We want to find the strain along [010] under uniaxial stress at which the density of YTaPb2O6 (Amm2) reaches 7.96 g/cm³, within 0.01 g/cm³. To answer this, we run calculations with PW91 in SIESTA 5.4.2. Only the settings 0, +1.5, +3 and +4.5 % are open to us for calculations.

At 0 %, our first run yields 8.09 g/cm³. So far the result is too high. We know that stretching a crystal usually lowers its density. This points to +1.5 %, which yields 8.03 g/cm³. From a linear estimate based on the last two runs, we expect the target near +3.2 %. We run at +3 %, the closest available setting, and obtain 7.95 g/cm³. This lies within the tolerance of the target, so the search ends after three runs.